Using CHGNet 0.3.0 in the chgnet package, we look for the strain along [111] under uniaxial stress at which the transverse strain of GeSn (zinc blende) equals −0.3 % to within 0.1 %. Keep in mind that calculations are available only at -1, -0.5, +0.5 and +1 %, so the answer has to be one of these settings.

At −1 %, the first calculation yields 0.5 %. So far the result is too high. Recall that a crystal that is stretched in one direction usually shrinks across it. Following that, we try +0.5 % next and obtain −0.3 %. With −0.3 % at +0.5 %, we are within the tolerance, so the search ends here.